In this example we have 9 crystals of space group I4/m that contain oxygen and want to find one whose density is 6.859 g/cm³, within 0.070 g/cm³. The density is calculated for one candidate at a time, using PBE in VASP. The table below gives the mean atomic mass of each candidate, a value we already know before the search begins.

```
candidate	mean atomic mass (u)
Sr2YSbO6	48.19
Sr2NiWO6	51.38
Ba2CaMoO6	50.67
Mg4ZnO5	24.26
WTeO6	50.93
Li4ReO4	30.89
Ba2TaBiO6	76.06
Sr2ZrRuO6	46.35
Mg2HfSnO6	44.18
```

A helpful pattern comes from earlier results for crystals of space group I4/m that contain oxygen: when the mean atomic mass is higher, the density is mostly higher too. We use this to decide where to look.

For Sr2ZrRuO6, the first candidate, the result is 5.792 g/cm³.

This is too low, so we next try a crystal with a higher mean atomic mass: WTeO6, whose mean atomic mass is 50.93 u. It gives 6.264 g/cm³.

A linear estimate from the last two results gives a mean atomic mass of about 56.70 u. The closest remaining candidate is Sr2NiWO6, at 51.38 u. The result is 6.785 g/cm³.

Since the result is too low, the next candidate should have a higher mean atomic mass. Ba2TaBiO6, at 76.06 u, gives 7.778 g/cm³.

This is where the search finishes, and it finishes without finding the crystal we wanted. From what we have learned so far, and following the rule behind the search, its mean atomic mass ought to fall between 51.38 u and 76.06 u. None of the remaining candidates has a mean atomic mass in that interval, so no further runs are needed. For reference, the best result came from Sr2NiWO6, at 6.785 g/cm³.